The task is to find the biaxial strain in the (0001) plane at which the volume per atom of MgCd3Cu2O6 (P3m1) reaches 13.72 Å³, within 0.02 Å³. Calculations with r2SCAN in VASP 6.6.1 answer it. Only -0.8, 0, +0.8 and +1.6 % can be used. Other settings are not available for runs.

The opening run uses +0.8 %. It yields 13.67 Å³. The value so far is too low. It is known that stretching a crystal usually gives it more volume. The next setting is therefore +1.6 %. It gives 13.75 Å³. The target, 13.72 Å³, sits between two neighbouring settings. These are +0.8 % and +1.6 %. Each result is outside the tolerance. +1.6 % gives the nearer value, 13.75 Å³. Interpolating between them gives roughly +1.30 %.